The aim is the strain along [0001] under uniaxial stress that brings the uniaxial stress of SiO2 (P6_222) to 0.743 GPa within 0.200 GPa. The calculations use non-SCC DFTB in DFTB+. Calculations are available only at -1.6, -0.8, +0.8 and +1.6 %.

At +1.6 %, the first calculation yields 1.612 GPa.

The value so far is too high. Since more stretching needs more tensile stress, the next run used +0.8 %, which gave 0.791 GPa.

This result lies within the tolerance, which ends the search after two runs.